Target: a density of 7.0 g/cm³ for Sb (R-3m), within 0.1 g/cm³. Variable: pressure. Method: PBEsol in ABINIT. Only the settings 0, 1.5, 3 and 4.5 GPa are accessible to the calculations.

Run 1 is made at 0 GPa. Result: 6.8 g/cm³. With the result too low, the search turns to the side indicated by physics: pressure raises the density. Accordingly, 1.5 GPa is run next and returns 7.0 g/cm³. Result 7.0 g/cm³ at 1.5 GPa satisfies the target. The search ends after two runs.